## Finding the strain along [111] under uniaxial stress at which TiN (rock salt) reaches a target Fermi velocity

The question addressed here is the strain along [111] under uniaxial stress needed for the Fermi velocity of TiN (rock salt) to reach 6.746 ×10⁵ m/s within 0.008 ×10⁵ m/s. It is answered by optB88-vdW calculations run in VASP. Calculations are available only at 0, +0.8, +1.6 and +2.4 %.

The search starts at 0 %, where the result is 6.853 ×10⁵ m/s. A value that is too high at the extreme setting of the range leaves only one direction open. The search continued with +1.6 % and obtained 6.750 ×10⁵ m/s. With this result inside the tolerance, the search is complete.